### Finding a crystal of a chosen mean nearest-neighbour distance among crystals of space group P-3m1

Which of 12 crystals of space group P-3m1 has a mean nearest-neighbour distance of 1.82 Å, within 0.03 Å? Candidates are calculated one after another with LDA, run in CP2K 2026.2.

Each candidate's mean atomic mass is known from the start. The values are as follows.

```
candidate,mean atomic mass (u)
KTlBr2,101
SbAs2Te2S,93
Al2Cd2Se5,75
Al2Co,38
Bi2SbTe2S,138
In2SeS,85
ScBN2,21
Sc2Se3,65
Y2InN3,56
GaInBi2O6,70
Ga2GeBi2Te7,127
CaZn2P2,47
```

Among crystals of space group P-3m1, a higher mean atomic mass has mostly gone with a larger mean nearest-neighbour distance in earlier results. The choice is guided by this.

For GaInBi2O6, taken first, the mean nearest-neighbour distance is 2.21 Å. To bring the result down, Al2Co is calculated next, with a lower mean atomic mass of 38 u. It gives 2.40 Å. The result for Al2Co moved away from the target, against the rule of thumb. So the mean atomic mass is not all that counts. The search continues. To bring the result down, ScBN2 is calculated next, with a lower mean atomic mass of 21 u. It gives 1.81 Å. The crystal sought has been found.